## Finding the share of Ag replaced by Na that gives LiAg3O2 (Ibam) a chosen lattice parameter b

For LiAg3O2 (Ibam), we search for the share of Ag replaced by Na that brings the lattice parameter b to 10.66 Å, allowing a deviation of 0.05 Å. All runs use MACE-MPA-0 in MACE. Only the following settings are available for runs: 0, 33.3, 66.7, 83.3 and 100 %.

Starting at 33.3 %, we find 10.26 Å.

The first value lies below the target. To learn which way to move, we add a run at 66.7 %, giving 10.63 Å. The value falls within the tolerance, so no further runs are needed. In all, the search took two runs.